### Finding the share of Zr replaced by Pb that gives ZrHfCN (R3m) a chosen distance to the site's neighbours

My aim was to find the share of Zr replaced by Pb for which the distance to the site's neighbours of ZrHfCN (R3m) comes to 2.4409 Å with an accuracy of 0.0070 Å. I did this with PBEsol in VASP 6.6.1. The settings available to me were 0, 6.25, 12.5 and 25 %, and no others.

I started at 0 % and got 2.3081 Å. The starting setting was already at the limit of the range, and the value was too low, so only one direction was left to search. The run with 12.5 % gave 2.4571 Å. Between 0 % and 12.5 % the result passes the target, so I ran 6.25 % next. This gave 2.4384 Å. Because this result is within the tolerance of the target, I did not need any further runs.

For reference, the table gives each of these runs in the sequence I ran them.

| share replaced (%) | mean distance to neighbours (Å) |
|---|---|
| 0 | 2.3081 |
| 12.5 | 2.4571 |
| 6.25 | 2.4384 |